The band gap of AlN (wurtzite) as a function of share of Al replaced by Ga

The aim is to find the share of Al replaced by Ga that brings the band gap of AlN (wurtzite) to 2.84 eV, to within 0.10 eV. Calculations use r2SCAN in VASP 6.6.1. Any run has to use one of 0, 25, 50, 75 and 100 %.

We start at 0 % and obtain 4.94 eV. Starting from an extreme setting left just one direction open once the first value proved too high. Next in line is 25 %, which yields 4.12 eV.

The linear estimate from the last two runs is about 64 %. At 75 %, the nearest setting available, the result is 2.87 eV. That is close enough to the target of 2.84 eV, and the search stops here.